Which of 17 crystals of space group C2/m that contain nitrogen has a longitudinal speed of sound of 9.8 km/s, within 0.1 km/s? The longitudinal speed of sound is calculated with PET-OMAD-S in UPET, one candidate at a time. Each candidate's mean atomic mass is known beforehand and given in the table.

| candidate | mean atomic mass (u) |
|---|---|
| ZrTi2Mo2N5 | 44.9 |
| YSc2N3 | 36.8 |
| Ti6CN5 | 30.8 |
| YAlGaN3 | 37.9 |
| ScInN2 | 46.9 |
| Sc2AlInN4 | 36.0 |
| Mg2HgC3N6 | 30.8 |
| LaSc6AlN8 | 34.2 |
| ZrNbN2 | 53.0 |
| Hf8C3N3 | 107.6 |
| Y6GaInN8 | 51.9 |
| ScAlInN3 | 38.1 |
| Hf3Ti2TaN6 | 74.7 |
| Zr3CN2 | 52.3 |
| YSc4InN6 | 39.0 |
| Sc5In2N7 | 39.5 |
| Sc4AlInN6 | 33.8 |

Earlier results for crystals of space group C2/m that contain nitrogen show that those with a higher mean atomic mass mostly have a lower longitudinal speed of sound. This guides the choice of candidates.

First, Hf8C3N3 is calculated, giving 5.3 km/s.

The result falls short of the target, so the search turns to a lower mean atomic mass. With Sc4AlInN6, whose mean atomic mass is 33.8 u, the value is 8.6 km/s.

Since the result is too low, Ti6CN5 is chosen next for its lower mean atomic mass of 30.8 u. The result is 9.8 km/s.

With the target at 9.8 km/s, this result is close enough, and the search concludes with this crystal.